**Finding the biaxial strain in the (010) plane at which Sc3InO6 (Cm) reaches the wanted band gap**

At what biaxial strain in the (010) plane does the band gap of Sc3InO6 (Cm) come to 3.263 eV, within 0.010 eV? The runs below, done with PBEsol in SIESTA, answer this. I should say that runs are possible at 0, +1.2, +2.4 and +3.6 % and at nothing in between.

Starting at 0 %, the result was 3.358 eV. The first run was at one end of the available settings, and its result came out too high. That leaves only the settings on one side, so the next run used +2.4 %, which gives 3.166 eV.

The linear estimate from the two latest runs is about +1.2 %. At +1.2 %, the nearest setting available, the result was 3.268 eV. That meets the target within the tolerance, so there was no need to go further. In all, the search used three runs.

For reference, this is the full list of runs, in the same order as they were carried out.

```
strain (%)  band gap (eV)
0                   3.358
2.4                 3.166
1.2                 3.268
```